# Setting the mean nearest-neighbour distance of ZnSe (zinc blende) by biaxial strain in the (001) plane

Which biaxial strain in the (001) plane gives ZnSe (zinc blende) a mean nearest-neighbour distance of 2.423 Å? A deviation of up to 0.001 Å is accepted. The mean nearest-neighbour distance is calculated with PBEsol in ABINIT. Only -2.4, -1.6, -0.8 and 0 % are open to calculation.

A first calculation at 0 % gives 2.439 Å. So far the result is too high. We know that stretching a crystal usually moves its atoms apart. That points to -0.8 %, which gives 2.434 Å.

Assuming a straight line through the last two runs, the target falls at about -2.56 %. The nearest setting, -2.4 %, gives 2.423 Å. Close enough to the target of 2.423 Å. The search ends after three runs.